The question is this. At which biaxial strain in the (0001) plane does the volume per atom of Ga3AlN4 (R-3m) reach 9.38 Å³, within 0.02 Å³? We answer it with calculations using PET-OMat-S in UPET. Runs can only be made at -0.75, 0, +0.75 and +1.5 %.

We start at 0 %. The result is 9.43 Å³. Here the result is too high. Since stretching a crystal usually gives it more volume, we can tell where to look rather than guess. The next run uses −0.75 %, and it yields 9.31 Å³. We have now tried −0.75 % and 0 %, which sit next to each other among the settings. Their results lie on either side of 9.38 Å³, but neither is close enough. The best we can report is 0 %, with 9.43 Å³. A straight line between the two points meets the target at roughly −0.31 %.